Target: a volume per atom of 20.45 Å³, within 0.09 Å³, for TiPdSn (half-Heusler). Setting varied: share of Ti replaced by Zr. Method: MACE-MPA-0 in MACE. The accessible settings are limited to 0, 25, 50, 75 and 100 %.

The search starts at 0 %, which gives 19.96 Å³. An extreme setting was tried first and returned a value below the target. The search continues on the one side left, with 25 %, which gives 20.40 Å³. That result meets the target of 20.45 Å³ within the tolerance. The search stops after two runs.